### Searching among films with (10-10) faces for a chosen maximum atomic spin moment

The task is to find, among 9 films with (10-10) faces, one whose maximum atomic spin moment equals 2.650 μB to within 0.100 μB. Candidates are calculated one after another with PBE, using Quantum ESPRESSO 7.5. Each candidate's density of states near the Fermi level is known from earlier work of this kind and is shown in the following table.

```
candidate,crystal structure,film,DOS within 0.2 eV of the Fermi level (states/eV per atom)
Nb3Mn3Bi2As4(10-10),–,"9 Å, Bi at the surface",0.8
Ti9Nb2(10-10),–,"14 Å, Nb at the surface",1.2
Hf2CrN3(10-10),P-3m1,5.5 Å,0.4
Cr3Sb2P(10-10),–,"10 Å, P at the surface",0.6
Mn3Zn3Te4Se2(10-10),–,"11 Å, Se at the surface",0.3
FePd(10-10),R-3m,4.7 Å,0.8
FeSi(10-10),NiAs type,7.2 Å,0.9
Ni(10-10),hcp,8.6 Å,1.9
Ni3Pt(10-10),–,"9 Å, Pt at the surface",1.7
```

Earlier results for films with (10-10) faces show that those with a higher density of states near the Fermi level mostly have a smaller maximum atomic spin moment, and this guides the choice among the candidates.

Calculated first, Ti9Nb2(10-10) has a maximum atomic spin moment of 0.094 μB.

With the value below the target, Hf2CrN3(10-10) is chosen for its lower density of states near the Fermi level of 0.4 states/eV per atom. Its result is 0.857 μB.

Too low, then. Moving to a lower density of states near the Fermi level leads to Mn3Zn3Te4Se2(10-10) (0.3 states/eV per atom), for which the calculation returns 4.212 μB.

The search ends without a candidate to propose. Its guiding rule and the values computed so far narrow the density of states near the Fermi level of the desired crystal to the range from 0.3 states/eV per atom to 0.4 states/eV per atom, and no candidate left untried falls inside it. Of the crystals examined, Mn3Zn3Te4Se2(10-10) came closest, at 4.212 μB.